### Dependence of the density of Ti3WSi2Ge2 (Pm) on biaxial strain in the (001) plane

The aim is to find the biaxial strain in the (001) plane for which Ti3WSi2Ge2 (Pm) has a density of 7.631 g/cm³, to within 0.020 g/cm³. Calculations with PBEsol, carried out in GPAW, serve this purpose. Only the settings -3.6, -2.4, -1.2 and 0 % are accessible to calculation.

An initial calculation at -2.4 % yields 7.514 g/cm³. It is known that stretching a crystal usually lowers its density. As the value at this stage is too low, the search proceeds to -3.6 %, which gives 7.640 g/cm³.

The target is thereby reached within the tolerance, and the search closes after two runs. Interpolating between the calculated points, the target of exactly 7.631 g/cm³ would be reached at approximately -3.51 %.